To find the biaxial strain in the (110) plane that gives SrLaGaO4 (I4mm) a density of 6.493 g/cm³ within 0.006 g/cm³, I ran a series of PBEsol calculations with VASP 6.6.1. Only a fixed set of settings could be run, namely 0, +0.5, +1 and +1.5 %.

At +0.5 %, the first calculation yielded 6.455 g/cm³. It is known that stretching a crystal usually lowers its density. Because the current value was too low, this pointed to 0 % as the next setting, and the run there gave 6.493 g/cm³. This falls within the tolerance, and the search was complete.